## Screening crystals that contain gadolinium for a chosen value of the band gap

Among 12 crystals that contain gadolinium, we look for one with a band gap of 1.79 eV, within 0.20 eV. Each candidate is calculated in turn, using r2SCAN in the unnamed plane-wave code. The volume per atom of each candidate is known from earlier calculations and is listed below.

```
candidate              volume per atom (Å³)
NaGdO2 (I4_1/amd)                      14.2
GdGaO3 (C2/m)                          12.8
GdNiSb (half-Heusler)                  21.6
Gd3GaO6 (Cm)                           15.0
NaGdInHg (P4/nmm)                      25.3
Gd2O3 (R-3c)                           15.3
GdYGe2 (Amm2)                          23.1
Gd2O3 (P-4m2)                          16.3
GdPt3 (Cu3Au type)                     17.5
GdPtSb (half-Heusler)                  24.3
GdGa3O6 (C2/m)                         12.5
GdYSc2O6 (Pmn2_1)                      12.4
```

For crystals that contain gadolinium, previous results suggest that the band gap is mostly smaller where the volume per atom is larger. The choice is guided by this. We start with GdGa3O6, whose band gap comes out as 3.14 eV. The result lies above the target. We therefore move to Gd2O3 (P-4m2), with a larger volume per atom of 16.3 Å³, and obtain 1.65 eV. That matches 1.79 eV within the tolerance, so this crystal is the one sought, found after two runs.